Among 12 crystals of four elements, the one with a minimum direct gap of 6.27 eV, within 0.10 eV, is sought. The minimum direct gap is calculated for one candidate at a time with PBE0@PBE in GPAW. Prior to these calculations, all structures had been relaxed with r2SCAN.

The following table gives the known mean atomic mass of each candidate.

```
candidate	mean atomic mass (u)
KAlSnO4 (P31c)	35.5
BaCdAsF (P4/nmm)	85.9
SrZrAl2O6 (R32)	32.9
NaHSeO4 (P2_1/c)	23.9
KNaNb2O6 (R3)	34.4
Ba3SrNb2O9 (P6_3/mmc)	55.3
InAgW2O8 (P2/c)	59.9
KLuZr2O6 (Pmm2)	49.3
Y2BeP2S (P-6m2)	46.8
Ga2InBN4 (P3m1)	40.1
Si2Sn2SO7 (Cm)	36.5
Si2GeSnO8 (P3)	31.3
```

The choice of the next candidate was guided by earlier results for crystals of four elements, according to which the minimum direct gap mostly falls as the mean atomic mass rises. A first calculation is performed for Ba3SrNb2O9 and yields a minimum direct gap of 6.04 eV. As the value falls short of the target, a candidate with a lower mean atomic mass is chosen, namely KLuZr2O6 (49.3 u), which yields 6.33 eV. This is within the tolerance of the target, 6.27 eV, and this crystal is therefore identified as the one sought. The search ended after two runs.